### A search among crystals that contain phosphorus for a target volume per atom

The question considered here is which of 10 crystals that contain phosphorus reaches a volume per atom of 21.4 Å³ to within 0.5 Å³. Calculations in VASP with AM05 address it, candidate by candidate. Each candidate is listed below together with its mean atomic mass, which is already known.

| candidate | structure | mean atomic mass (u) |
|---|---|---|
| LaMnPO | P4/nmm | 60 |
| LaPbP | P-6m2 | 126 |
| Nb2AsP | Cm | 73 |
| Nb2PC | P6_3/mmc | 57 |
| In2AsP | P-4m2 | 84 |
| TiNbPC | P4/mmm | 46 |
| Ga2PN | P3m1 | 46 |
| CaPbPBr | Pmm2 | 90 |
| LiYCu2P2 | P-3m1 | 47 |
| Ga3P2N | Imm2 | 48 |

Earlier results for crystals that contain phosphorus show that those with a higher mean atomic mass mostly also have a larger volume per atom. This tendency guides the choice of candidates here.

The first candidate is LaMnPO, with a volume per atom of 16.3 Å³.

Since the result falls short of the target, the next candidate is chosen with a higher mean atomic mass. This is Nb2AsP, with a mean atomic mass of 73 u, and its calculation yields 16.4 Å³.

The result is below the target, which points to a crystal with a higher mean atomic mass. For CaPbPBr, with a mean atomic mass of 90 u, the value obtained is 38.6 Å³.

Linear estimation from the two latest results indicates a mean atomic mass of about 77 u. Of those remaining, In2AsP (84 u) is the nearest, and it gives 26.9 Å³.

Judging from the results and the rule that guided the search, the wanted crystal should have a mean atomic mass between 73 u and 84 u. Since no untried candidate falls in this range, the search stops at this point. In all, four runs were made. The closest was Nb2AsP, at 16.4 Å³, compared with a target of 21.4 Å³.